At what share of P replaced by Sb is the lattice parameter c of Al3As2P (Imm2) equal to 4.167 Å, within 0.008 Å? PBE calculations in VASP give the answer. Runs are possible only at the following settings: 0, 25, 50, 75 and 100 %.

First run: 50 %, result 4.087 Å. The result is too low, and a single run cannot tell which way to move. At 100 % it is 4.168 Å. The result lies within the tolerance, so no further run is needed.